At what strain along [001] under uniaxial stress is the volume per atom of SrMoO4 (I4_1/a) equal to 14.816 Å³, within 0.010 Å³? We settle this with PET-MAD-S 1.6 calculations in UPET. In this set of calculations, runs are possible at 0, +1, +2 and +3 % and nowhere in between.

Our first calculation is at +2 %, and it gives 14.742 Å³.

The current value is too low. From physics, stretching a crystal usually gives it more volume, so the search moves on to +3 %. The result is 14.816 Å³. This lands close enough to 14.816 Å³, and we stop.